To determine which of 13 crystals that contain niobium has a c-axis product of resistivity and mean free path of 13.3 ×10⁻¹⁶ Ω m² (tolerance 0.8 ×10⁻¹⁶ Ω m²), successive PBE calculations were performed in GPAW 26.7.0, one candidate at a time. Values of Fermi velocity for each candidate, taken from earlier calculations, are listed below.

\begin{tabular}{lrr}
\hline
candidate & structure & mean Fermi velocity (×10⁵ m/s) \\
\hline
NbAlC2 & R-3m & 6.8 \\
NbSiC2 & P3m1 & 2.9 \\
HfNbC2 & P4/mmm & 7.0 \\
TaNbC2 & P4/mmm & 8.5 \\
HfNbGe2 & R-3m & 3.9 \\
NbCu & NiAs type & 2.6 \\
TaNbC2 & P-3m1 & 4.2 \\
TaNbGe2 & R-3m & 4.5 \\
NbPd3 & I4/mmm & 4.4 \\
TiNbC2 & P4/mmm & 6.2 \\
NbGa3 & I4/mmm & 3.3 \\
NbB2 & P6/mmm & 8.2 \\
HfNbC2 & R-3m & 6.3 \\
\hline
\end{tabular}

In previous work on crystals that contain niobium, crystals with a higher Fermi velocity were found for the most part to have a smaller c-axis product of resistivity and mean free path. This observation informed the order in which candidates were examined. The initial candidate was NbGa3, whose c-axis product of resistivity and mean free path came out at 37.1 ×10⁻¹⁶ Ω m². Since the value was too high, TaNbC2 (P4/mmm) was calculated next, its Fermi velocity of 8.5 ×10⁵ m/s being higher. The result was 7.2 ×10⁻¹⁶ Ω m². Linear estimation from the two most recent results points to a Fermi velocity of about 7.4 ×10⁵ m/s. Among the remaining crystals, HfNbC2 (P4/mmm), with 7.0 ×10⁵ m/s, is closest and gave 9.0 ×10⁻¹⁶ Ω m². Since the value was too low, TiNbC2 was calculated next, its Fermi velocity of 6.2 ×10⁵ m/s being lower. The result was 9.4 ×10⁻¹⁶ Ω m². With the result below the target, the search moved to NbPd3, whose Fermi velocity is lower at 4.4 ×10⁵ m/s, and obtained 19.2 ×10⁻¹⁶ Ω m². With the result above the target, the search moved to TaNbGe2, whose Fermi velocity is higher at 4.5 ×10⁵ m/s, and obtained 13.0 ×10⁻¹⁶ Ω m². The target is met by TaNbGe2, with a value of 13.0 ×10⁻¹⁶ Ω m², after six runs.